The question considered is which pressure brings the volume per atom of HfSn3O8 (Pmmm) to 10.51 Å³, with a tolerance of 0.01 Å³. It is answered by PET-OMAD-S+D3(BJ) calculations in UPET 0.3.1. The search is restricted to the computed settings, namely 0, 1.5, 3, 4.5 and 6 GPa.

A first calculation at 0 GPa gives 10.71 Å³. As pressure lowers the volume per atom, and the value obtained so far was too high, the search continued with 3 GPa. The result was 10.58 Å³.

A linear estimate from the last two results places the target near 4.6 GPa. The closest setting, 4.5 GPa, gives 10.51 Å³. The search therefore ends, having required three runs in total.